Which biaxial strain in its plane gives NbWS4 (single layer) a film height of 3.117 Å, within 0.005 Å? Each run is a PBE calculation in Quantum ESPRESSO. Only the settings 0, +1, +2 and +4 % are open for runs.

Run 1 at 0 % yields 3.144 Å. The first run used a setting at one end of the available range, and its value came out too high. Only settings on one side remain, so the next run uses +2 %. It gives 3.096 Å.

Drawing a straight line through the last two results gives about +1.1 %. +1 % is the nearest setting and yields 3.120 Å. This is within the tolerance, so the search ends.